### Selecting a candidate by band gap from crystals of two elements

Question: which of 12 crystals of two elements has a band gap of 4.3 eV, within 0.2 eV? The band gap is calculated for one candidate at a time with r2SCAN+rVV10 in the unnamed plane-wave code. Already available for all candidates is the mean atomic mass, shown below.

```json
[
  {"candidate": "WO3", "structure": "P2_1/c", "mean atomic mass (u)": 57.96},
  {"candidate": "GaSe", "structure": "R3m", "mean atomic mass (u)": 74.35},
  {"candidate": "ZrO2", "structure": "Pbca", "mean atomic mass (u)": 41.07},
  {"candidate": "CdBr2", "structure": "P6_3mc", "mean atomic mass (u)": 90.74},
  {"candidate": "YCl", "structure": "R-3m", "mean atomic mass (u)": 62.18},
  {"candidate": "ZnF2", "structure": "CdCl2 type", "mean atomic mass (u)": 34.46},
  {"candidate": "GeRh", "structure": "Pnma", "mean atomic mass (u)": 87.77},
  {"candidate": "TiO2", "structure": "I4_1/amd", "mean atomic mass (u)": 26.62},
  {"candidate": "AlN", "structure": "zinc blende", "mean atomic mass (u)": 20.49},
  {"candidate": "ZrO2", "structure": "Pca2_1", "mean atomic mass (u)": 41.07},
  {"candidate": "SrO", "structure": "rock salt", "mean atomic mass (u)": 51.81},
  {"candidate": "CdS", "structure": "Fm-3m", "mean atomic mass (u)": 72.23}
]
```

Guided by earlier results for crystals of two elements, where a higher mean atomic mass mostly came with a smaller band gap, the search picks candidates accordingly.

1. Starting with SrO gives a band gap of 3.8 eV.
2. That is too low, so a crystal with a lower mean atomic mass is next: ZrO2 (Pbca), with a mean atomic mass of 41.07 u. It gives 4.3 eV.

Since this crystal fits, the search stops after two runs.